The target is a minimum direct gap of 5.5 eV, within 0.2 eV, among 10 crystals that contain silicon. Calculations with HSE06 in the unnamed plane-wave code were done for one candidate at a time.

The following table shows the mean nearest-neighbour distance of each candidate, which was obtained in earlier calculations.

| candidate | structure | mean nearest-neighbour distance (Å) |
|---|---|---|
| HfZn2SiO6 | R3 | 1.860 |
| Ru4Si3Ge | R3 | 2.380 |
| Cu2SiS3 | Cmc2_1 | 2.175 |
| MgCu2SiSe2S2 | Fmm2 | 2.267 |
| SiSnPb2P4 | I-4 | 2.452 |
| ZnSiO3 | R-3 | 1.811 |
| ZnCdSi2As4 | I-4 | 2.412 |
| Sr6SiGeO2 | P4/mmm | 2.727 |
| Si6GeC5 | P31m | 1.934 |
| Cd2SiO4 | I4/mmm | 1.923 |

Earlier results for crystals that contain silicon show that those with a larger mean nearest-neighbour distance mostly have a smaller minimum direct gap, and this was used to guide the choice of candidates.

1. For the first candidate, Cd2SiO4, the minimum direct gap is 3.7 eV.
2. The result falls short of the target, so ZnSiO3 was chosen for its smaller mean nearest-neighbour distance (1.811 Å). It gives 6.2 eV.
3. A linear estimate based on the last two results suggests a mean nearest-neighbour distance of about 1.842 Å. Of the remaining crystals, HfZn2SiO6 (1.860 Å) lies nearest to this, and its result is 5.4 eV.

HfZn2SiO6 comes out at 5.4 eV, which meets the target of 5.5 eV, so three runs were enough.